Which of 12 crystals of 5 elements has an effective hole mass of 1.602 mₑ, within 0.050 mₑ? Effective hole mass is calculated for one candidate at a time with PBEsol in VASP 6.6.1. Values of the band gap, known from earlier calculations, are:

| candidate | structure | band gap (eV) |
|---|---|---|
| Al3Ga2InAs2P4 | Cm | 1.200 |
| Mg2ZnHgTe3S | Pmm2 | 0.535 |
| MgCd4HgSe4S2 | Cm | 0.640 |
| YSc3Al4In4N12 | P3m1 | 1.594 |
| SiGe2CN4O2 | P1 | 3.626 |
| LuYSiGeO7 | P1 | 4.297 |
| Cd2Ag4GeSnS8 | Pm | 0.362 |
| Zn3CdTe2SeS | Amm2 | 0.705 |
| ScAlCuAgS4 | I-4 | 1.544 |
| Mg3CdHgSe4S | Pm | 0.639 |
| Y2Sc4AlGaN8 | Cmmm | 0.351 |
| BaHfTiSnO6 | F-43m | 2.248 |

The choice of the next candidate follows a trend seen in earlier results for crystals of 5 elements: a larger band gap mostly comes with a larger effective hole mass. First calculated: Mg2ZnHgTe3S, with an effective hole mass of 0.505 mₑ. Below target. A candidate with a larger band gap is taken: BaHfTiSnO6, band gap = 2.248 eV, giving 0.819 mₑ. The value is too low. SiGe2CN4O2, whose band gap is larger at 3.626 eV, is calculated next and gives 1.579 mₑ. Search complete: this crystal meets 1.602 mₑ.